Finding the number of layers at which WSeS (R3m) has a given energy above the bulk

We want the energy above the bulk of WSeS (R3m) to be 0.815 J/m², within 0.004 J/m². The question is which number of layers gives this. Calculations with PBEsol+D3(BJ)-ATM in the unnamed plane-wave code answer it. The allowed settings are 1, 2, 3 and 5 layers. We cannot run a calculation at any other setting.

The first setting is 5 layers. The value there is 0.861 J/m².

Step 2. The value from the first run is too high. That run used an end setting, so all remaining settings lie on one side of it. We take 2 layers next. The result is 0.813 J/m².

This meets the target of 0.815 J/m² within the tolerance. The search took two runs.